The task is to find the strain along [1-100] under uniaxial stress at which the volume per atom of C (R-3m) reaches 8.98 Å³, within 0.01 Å³. rev-vdW-DF2 calculations in VASP provide the answer. We can run calculations only at -0.5, 0, +0.5 and +1 %.

At 0 %, the first run yields 9.01 Å³. The current result is too high, and stretching a crystal usually gives it more volume. The search therefore tries -0.5 % next and obtains 8.98 Å³. That meets the target of 8.98 Å³ within the tolerance, and the search stops.